We look among 12 crystals that contain niobium for a density of states near the Fermi level of 0.83 states/eV per atom, within 0.03 states/eV per atom. The density of states near the Fermi level is computed for a single candidate at a time, using PBE in VASP. For each candidate, the mean nearest-neighbour distance comes from earlier calculations. They are listed here.

```
candidate  structure  mean nearest-neighbour distance (Å)
TiNbAl2         R-3m                                 2.88
TiNb3N4        P-6m2                                 2.21
TaNb2W2       I4/mmm                                 2.79
TaNb2CN2          Cm                                 2.24
NbMo3N4         P2/m                                 2.19
TiNbN2          P3m1                                 1.98
NbPb2BiO6     P4/mmm                                 2.26
LuTiNbAl        Pmm2                                 2.91
NbFeSn2O6     P4/mmm                                 2.12
Zr2TaNbN4      P-6m2                                 2.23
Ca2NbBiO6     P4/mmm                                 2.22
Ta2Nb3C5        Amm2                                 2.27
```

Earlier results give a useful hint, at least for crystals that contain niobium. The mean nearest-neighbour distances and densities of states near the Fermi level mostly move together. So a candidate with a larger mean nearest-neighbour distance likely has a higher density of states near the Fermi level.

NbFeSn2O6 comes first. It gives 0.31 states/eV per atom. Too low. TaNb2W2 has a larger mean nearest-neighbour distance, namely 2.79 Å, so it comes next. It gives 0.85 states/eV per atom. That is close enough to 0.83 states/eV per atom. The search among the crystals ends here.